Dependence of the in-plane stress of LaRhGe3 (I4mm) on biaxial strain in the (110) plane

At which biaxial strain in the (110) plane does the in-plane stress of LaRhGe3 (I4mm) come to -2.586 GPa, within a tolerance of 0.600 GPa? This is established through calculations with PBEsol using GPAW 26.7.0. For this purpose, computations are limited to the values -3, -1.5, +1.5 and +3 %.

At +1.5 %, the first run produces a value of 2.715 GPa. The result so far is too high. The relation that more stretching needs more tensile stress determines the side on which the search continues, and the calculation at -3 % yields -5.864 GPa.

A straight line through the last two runs reaches the target at about -1.3 %. The nearest available setting is -1.5 %, which gives -2.907 GPa. The value falls within the accepted tolerance, which brings the search to an end after three runs.